For Cr4AlSnC2 (P-6m2), the biaxial strain in the (0001) plane is sought at which the net spin moment per atom equals 0.081 μB to within 0.004 μB. The calculations employ PBEsol and were run in GPAW. It should be noted that results can be obtained only at -2.4, -1.2, 0 and +1.2 %.

The initial run was made at 0 % and produced 0.122 μB. This value is too high, and a single run does not show in which direction to proceed. A second run was therefore made at +1.2 %, giving 0.170 μB. On a straight-line estimate through the last two results, the target lies at about -1.0 %. The next run was therefore made at -1.2 %, the nearest possible setting, and gave 0.096 μB. The last step went in the right direction but not far enough, so the next run was made further on, at -2.4 %. It gave 0.083 μB. The search is therefore complete, having required four runs in total.